**Quasiparticle mass enhancement across crystals of two elements: looking for a match to the target**

This entry follows a search among 10 crystals of two elements for a quasiparticle mass enhancement of 1.09, to within 0.01. Each candidate was calculated in turn with PBEsol+DMFT in w2dynamics. The geometries used here come from an earlier relaxation with r2SCAN, not with the method that produced the tabulated values. DMFT describes the paramagnet at 600 K. Earlier calculations give the following values of maximum instantaneous d-shell moment for the candidates.

| candidate | structure | max. instantaneous moment of a d shell (μB) |
|---|---|---|
| Ti3Ir | Pm-3n | 1.632 |
| Nb3Al | Pm-3n | 1.745 |
| Pd3Ru | Cu3Au type | 1.846 |
| PdGe | zinc blende | 0.778 |
| TiGe2 | P6_222 | 1.638 |
| VC | rock salt | 1.723 |
| VRe | CsCl type | 1.755 |
| TiB2 | P6/mmm | 1.551 |
| Pd3Pt | Cu3Au type | 0.743 |
| Ba3Ni | Cmmm | 0.780 |

Among crystals of two elements, a larger maximum instantaneous d-shell moment has mostly gone with a larger quasiparticle mass enhancement in earlier results, and the search uses this. Starting with PdGe, the calculated quasiparticle mass enhancement is 1.01. The value falls short, which points to a crystal with a larger maximum instantaneous d-shell moment. Next is Ba3Ni (0.780 μB), giving 1.01. The result lies below the target. We therefore moved to a larger maximum instantaneous d-shell moment and tried Ti3Ir (1.632 μB), which gives 1.19. Too high, so we looked for a smaller maximum instantaneous d-shell moment. The choice is TiB2, whose maximum instantaneous d-shell moment is 1.551 μB, and the result is 1.09. This crystal is the one we were looking for, so the search stops here.